The aim is to establish the share of Si replaced by Ge for which the volume per atom of PtSi (Pnma) lies within 0.070 Å³ of 16.292 Å³. To this end, runs at several settings were made with PBE in GPAW. It should be understood that results can be obtained solely at 0, 25, 50, 75 and 100 %.

A first calculation at 75 % yields 16.503 Å³. The result lies above the target. To establish which way to move, a second run is made at 100 %, yielding 16.846 Å³. On a linear estimate from the preceding two runs, the target should be met near 60 %. The next run is at 50 %, the nearest setting available, and gives 16.164 Å³. For the neighbouring settings 50 % and 75 %, the results lie on either side of the target of 16.292 Å³. Neither is close enough to it. A linear estimate puts the target at about 59 %, and the closest of the available settings is 50 %, which gives 16.164 Å³.